Target for this series: a volume per atom of 11.47 Å³ for MnPO4 (Cmcm), within 0.03 Å³, by adjusting the biaxial strain in the (001) plane. Calculations are done with SevenNet-0 in SevenNet. It should be recorded that runs were possible at -2, -1, 0, +1 and +2 % and at no other settings.

Starting at -1 %, the calculation yielded 11.22 Å³.

It is known that stretching a crystal usually gives it more volume. As the present value is too low, the search moved to +1 %, which gave 11.47 Å³. The result agrees with the target of 11.47 Å³ within the tolerance, so no further runs are needed. The search took two runs.